CsPbF3 (cubic perovskite): finding the right biaxial strain in the (001) plane for a target density

Take CsPbF3 (cubic perovskite). Which biaxial strain in the (001) plane gives it a density of 5.877 g/cm³, to within 0.010 g/cm³? We'll find out by running PBE+D3(BJ) in GPAW. We can't pick any setting we like. We can run at -1.5, -0.75, 0, +0.75 and +1.5 %, and only there.

Start with 0 %. It comes out at 5.741 g/cm³. So far the value is too low. We know that stretching a crystal usually lowers its density. So the next setting is -1.5 %. It gives 5.875 g/cm³. That is inside the tolerance. We end the search after two runs.